The biaxial strain in the (0001) plane required for the volume per atom of GeTe (R3m) to reach 27.4 Å³, within a tolerance of 0.1 Å³, is located by a series of r2SCAN runs in VASP. The accessible settings were limited to -2.4, -1.2, 0, +1.2 and +2.4 %, and no intermediate values were considered.

At 0 %, a value of 27.9 Å³ is obtained. Because stretching a crystal usually gives it more volume and the current value was too high, -2.4 % was chosen for the next run, giving 27.4 Å³. With this value, the target of 27.4 Å³ is reached within the tolerance after two runs, and the search was stopped.